This search asks which strain along [010] under uniaxial stress gives CrMo3O12 (Pm) a transverse strain of -0.49 %, within 0.05 %. The calculations are done with rVV10 in the unnamed plane-wave code. Runs can be done at -1, -0.5, +0.5 and +1 %, but not at any setting in between or beyond.

At -0.5 %, the first result is 0.27 %.

The current result is too high. Given that a crystal that is stretched in one direction usually shrinks across it, the setting +1 % is the sensible next step, and it yields -0.50 %.

That meets the target of -0.49 %. The search is complete after two runs.